### Search over biaxial strain in the (111) plane for a wanted mean nearest-neighbour distance of SrO (rock salt)

At which biaxial strain in the (111) plane does the mean nearest-neighbour distance of SrO (rock salt) reach 2.573 Å within 0.001 Å? Determined by calculations with PET-MAD-S 1.6+D3(BJ) in UPET 0.3.1. Only the settings -1, -0.5, 0, +0.5 and +1 % are available for runs.

Starting at -1 %, the result is 2.560 Å. Current value: too low. Because stretching a crystal usually moves its atoms apart, the search moves to -0.5 % and obtains 2.566 Å. The last two runs, joined by a straight line, put the target near +0.08 %. At 0 %, the closest setting available: 2.572 Å. That matches 2.573 Å within tolerance, and the search stops here, after three runs.